Target: a band gap of 1.881 eV, within 0.200 eV, among 14 crystals that contain indium. Each candidate is calculated in turn with HSE06 in VASP. The crystal structures had been relaxed with a different method, PBEsol, before these calculations. The candidates, with their known mean atomic mass:

```
candidate            mean atomic mass (u)
NbVIn2O8 (P2)                        41.8
Al5InN6 (P2/m)                       27.8
LaSc4InN6 (C2/m)                     43.1
GaInSbAs (P2)                        95.3
In8AsN7 (Fmm2)                       68.2
ScGa2InO6 (Cm)                       39.5
ScInSeS (R3m)                        67.7
Al3InN4 (P3m1)                       31.5
ScZnInO4 (R3m)                       41.3
In2AsP (I-42d)                       83.9
AlGaIn4As2P4 (C222)                  69.1
Al5InN6 (R3)                         27.8
CsRbInAgBr6 (F-43m)                  92.0
AlGa2InO6 (Cm)                       37.7
```

The choice was guided by earlier results for crystals that contain indium: where the mean atomic mass is higher, the band gap is mostly smaller. First candidate: In2AsP. Result: 0.934 eV. Since the last value falls short of the target, a candidate with a lower mean atomic mass is chosen. In8AsN7 (68.2 u) gives 0.000 eV. For In8AsN7, the result went the wrong way, contrary to expectation from the mean atomic mass. Other factors evidently play a part. The search is continued. Since the last value falls short of the target, a candidate with a lower mean atomic mass is chosen. ScZnInO4 (41.3 u) gives 3.469 eV. The value lies above the target. A higher mean atomic mass is therefore sought, and ScInSeS, at 67.7 u, gives 0.477 eV. To bring the result up, LaSc4InN6 is calculated next, with a lower mean atomic mass of 43.1 u. It gives 1.930 eV. This crystal meets the target. The search was completed in five runs.